# Searching crystals of space group P3m1 that contain arsenic for a given density

The question here is which of 12 crystals of space group P3m1 that contain arsenic has a density of 9.140 g/cm³, within 0.080 g/cm³. We calculate the density one candidate at a time with PBEsol in VASP.

The table below gives the mean atomic mass of each candidate, which we know in advance.

```
candidate    mean atomic mass (u)
Al2In2As3N                   65.3
AlGaIn2AsN3                  55.4
AlGa5As6                     68.8
LuCuHgAs2                   117.8
ScBAs2                       51.4
Ga3Sb2As                     87.9
GaIn3AsN3                    66.4
GaInBAs3                     70.0
AlGaAsP3                     44.1
Mg2ZnAs2                     52.8
AlGa7Sb4As4                  81.4
Al3Ga3As2N4                  41.3
```

For crystals of space group P3m1 that contain arsenic, earlier results suggest that a higher mean atomic mass mostly goes with a higher density. That tells us which candidate to try. We begin with AlGaIn2AsN3. The calculation gives 5.856 g/cm³. This is below the target. The next crystal is LuCuHgAs2, whose mean atomic mass of 117.8 u is higher. It gives 9.164 g/cm³. That matches the target of 9.140 g/cm³, and we can stop after two runs.